The task is to set the pressure so that the lattice parameter b of W5Mo3 (P2) is 8.77 Å, give or take 0.01 Å. We use AM05 calculations in SIESTA 5.4.2. The runs are limited to 0, 4, 8, 12 and 16 GPa.

We start at 12 GPa. The result is 8.80 Å. It is known that pressure usually shortens the lattice parameters. The current value is too high, so the next setting was 16 GPa. This run gave 8.77 Å. That is close enough to the target of 8.77 Å. The search stops here.